Question: which of 11 crystals that contain copper has a volume per atom of 20.77 Å³, within 0.60 Å³? The volume per atom is calculated for one candidate at a time with SevenNet-0+D3(BJ) in SevenNet.

Listed below is the mean atomic mass of each candidate, known in advance.

| candidate | structure | mean atomic mass (u) |
|---|---|---|
| CuAgI2 | P-4m2 | 106.30 |
| AlInCu2O4 | C2/m | 41.61 |
| CuAuICl | Pmm2 | 105.72 |
| CuInS2 | Ama2 | 60.62 |
| CuI | zinc blende | 95.22 |
| GaCuTe2 | I-42d | 97.12 |
| CuI | R3m | 95.22 |
| Nb4Cu2O11 | C2/m | 39.69 |
| NaCuO | I4/mmm | 34.18 |
| ZrCuWO6 | P4_2nm | 48.29 |
| GaCuS2 | Amm2 | 49.35 |

Among crystals that contain copper, a higher mean atomic mass has mostly gone with a larger volume per atom in earlier results, and the search uses this as a guide.

GaCuS2 was calculated first and gives 18.62 Å³.

Since the result falls short, CuI (zinc blende) is chosen for its higher mean atomic mass of 95.22 u. Result: 26.44 Å³.

Linear estimate from the last two results: a mean atomic mass of about 61.96 u. The closest candidate left is CuInS2, at 60.62 u, which yields 20.80 Å³.

The crystal meets the requirement, so no further candidates are checked. Total: three runs.